Goal: the pressure at which the density of AlNiCu2 (F-43m) reaches 7.51 g/cm³, within 0.01 g/cm³. Calculations use rVV10 in the unnamed code. The choice is limited to 0, 1.5, 3 and 6 GPa. Runs at other settings are not possible.

First setting 0 GPa. The value comes out as 7.23 g/cm³. The result is too low. From physics, pressure raises the density. That points to 1.5 GPa as the next setting. 1.5 GPa gives 7.31 g/cm³. Drawing a straight line through the two latest runs points to about 5.3 GPa. So the next run is at 6 GPa, which gives 7.51 g/cm³. Target met: 6 GPa gives 7.51 g/cm³. Runs made: three runs.